The question is at which strain along [100] under uniaxial stress the uniaxial stress of Si4GeSn2C5 (Pm) reaches 2.3 GPa, within 0.5 GPa. This is answered by calculations with r2SCAN in VASP 6.6.1. The available settings are limited to -2.4, -1.2, +1.2 and +2.4 %.

A first calculation was made at -1.2 %, giving -2.4 GPa. The value so far is too low. Since more stretching needs more tensile stress, the next run uses +1.2 %, which gives 2.4 GPa. That lies within the tolerance, and no further runs were needed.